It is asked at which biaxial strain in the (001) plane the volume per atom of Cs4As3Cl3 (Cm) reaches 42.52 Å³, within 0.10 Å³. The question is answered by calculations with PBE+D3 in CP2K. The settings open to calculation are restricted to -2, -1, 0, +1 and +2 %.

At 0 %, the first run yields 43.79 Å³. Because the current result is too high and stretching a crystal usually gives it more volume, the search proceeds to -2 %. The value found there is 42.46 Å³.

The tolerance is thereby met, and no further runs are needed. The setting at which exactly 42.52 Å³ would be reached is estimated by interpolation between the runs as about -1.91 %.